## Density of MoSi2 (I4/mmm) versus pressure: search for a target value

The aim is to find the pressure at which the density of MoSi2 (I4/mmm) reaches 6.562 g/cm³, within 0.020 g/cm³. Calculations with PBEsol in VASP are used. Runs can be made at 0, 4, 8 and 16 GPa and at no other settings.

At 0 GPa, the first run yields 6.338 g/cm³. As the value is too low and pressure raises the density, the next run uses 8 GPa. The result is 6.557 g/cm³. This lies within the tolerance, and the search is complete.